Our goal is a degree of spin polarisation near the Fermi level of 71 %, within 1 %, among 12 crystals that contain palladium. We run PBEsol in the unnamed plane-wave code on one candidate at a time.

Earlier calculations give the volume per atom for each of the candidates, as listed below.

```
candidate	volume per atom (Å³)
Ni5Pd2Pt (P4/mmm)	12.152
CeHgPd (P-62m)	21.659
Fe4CoNi2Pd (Amm2)	11.464
Fe5Co4Pd (P4/mmm)	11.459
Fe2Co3Pd3 (Fmmm)	12.401
Fe3CoNiPd (Cm)	11.631
MnInPd2 (Heusler)	15.675
Fe2PdPt5 (I4/mmm)	14.293
Co3Ni3Pd4 (Cm)	12.259
FeNi3Pd3Pt (P-4m2)	12.807
FeCo2Pd4 (R-3m)	13.191
Ni7Pd (Fm-3m)	10.991
```

Within crystals that contain palladium, earlier results link the two properties. Crystals with a larger volume per atom mostly have a lower degree of spin polarisation near the Fermi level, and we pick the next candidate with this in mind.

First we calculate Co3Ni3Pd4 and get 75 %. To bring the result down, we choose FeCo2Pd4, whose volume per atom of 13.191 Å³ is larger. Its result is 71 %. With this result, the crystal we were after has been found.